**Which biaxial strain in the (001) plane brings SnP (I4mm) to the wanted Fermi velocity**

At which biaxial strain in the (001) plane does SnP (I4mm) reach a Fermi velocity of 14.53 ×10⁵ m/s, within 0.03 ×10⁵ m/s? I worked this out with r2SCAN calculations in GPAW. For the geometries, I used structures relaxed with PBE. For the setting itself, the options are limited to -3, -2, -1 and 0 %.

Starting at -1 %, the calculation gave 14.18 ×10⁵ m/s. Since the value was too low and a single run gives no direction, I tried -2 % next and got 14.44 ×10⁵ m/s.

Right direction, not far enough. Going on to -3 % gave 14.51 ×10⁵ m/s. That was close enough, so the search ended after three runs.